W4SeS7 (P3m1): setting the band gap through the choice of pressure

The question is at which pressure the band gap of W4SeS7 (P3m1) reaches 0.955 eV, within 0.002 eV. I approached it with TASK calculations in GPAW. Structural relaxation was carried out separately, with PBE+D3(BJ), prior to these calculations. The available settings are limited to 0, 0.5, 1 and 2 GPa, so the answer has to be taken from among these.

At 2 GPa, the calculation gives 0.861 eV.

Since the starting point was an extreme setting and the result was too low, the search can only move in one direction. The next candidate is 0.5 GPa, and it yields 0.954 eV. This meets the target within the tolerance. The search is complete after two runs.